Among 13 crystals of space group C222, a crystal with a transverse speed of sound of 2.53 km/s, within 0.07 km/s, is sought. Candidates are calculated one after another with SevenNet-0, using SevenNet.

The table below lists the mean nearest-neighbour distance of each candidate, as obtained in earlier calculations.

| candidate | mean nearest-neighbour distance (Å) |
|---|---|
| In6P5N | 2.431 |
| AlGa2As3 | 2.482 |
| CoAuSn8 | 2.719 |
| AlIn3Au2Sb6 | 2.756 |
| TaNbV2O8 | 2.005 |
| Zr2HfSiO8 | 1.936 |
| HfTa2Si6 | 2.590 |
| Zr2GeO6 | 1.855 |
| Ga6P5N | 2.258 |
| Al6P5N | 2.195 |
| Ta2WSi6 | 2.565 |
| ZnCd3HgTe4Se | 2.739 |
| AlIn3Tl2Sb6 | 2.821 |

Earlier results show a trend for crystals of space group C222: those with a larger mean nearest-neighbour distance mostly have a lower transverse speed of sound. Candidates are chosen with this in mind.

The first candidate is Ga6P5N, with a calculated transverse speed of sound of 2.67 km/s. This is above the target, so a crystal with a larger mean nearest-neighbour distance is taken next. The choice is AlGa2As3, whose mean nearest-neighbour distance is 2.482 Å, and it gives 2.51 km/s. This lies within the tolerance, and the crystal is accordingly the one being looked for.